The question here is which of 9 crystals of space group Pm has a minimum optical phonon frequency of 48.41 cm⁻¹ to within 3.00 cm⁻¹. We calculate the minimum optical phonon frequency candidate by candidate with PET-OMat-S, using UPET.

Each candidate's bulk modulus is already available from earlier calculations, and we list these values here.

<table>
<tr><th>candidate</th><th>bulk modulus (GPa)</th></tr>
<tr><td>AlNi2Cu3</td><td>152</td></tr>
<tr><td>Ni3Cu2AuSn2</td><td>135</td></tr>
<tr><td>TaNb3N4</td><td>210</td></tr>
<tr><td>ZrNi2PdSi4</td><td>137</td></tr>
<tr><td>Fe9NiPdPt</td><td>142</td></tr>
<tr><td>Ti3CoNi4Si4</td><td>172</td></tr>
<tr><td>HfTi7Si8</td><td>145</td></tr>
<tr><td>Si5Sn3</td><td>58</td></tr>
<tr><td>MnCoNi2B4</td><td>260</td></tr>
</table>

Earlier work on crystals of space group Pm shows that their bulk modulus and minimum optical phonon frequency mostly rise together: a higher bulk modulus tends to mean a higher minimum optical phonon frequency. This informs our choice.

First in line is AlNi2Cu3. Its minimum optical phonon frequency is 58.90 cm⁻¹.

This is too high, so we turn to a crystal with a lower bulk modulus: Fe9NiPdPt, whose bulk modulus is 142 GPa. It gives 47.52 cm⁻¹.

That result lies within the tolerance, which makes this crystal the one sought. The search took two runs in total.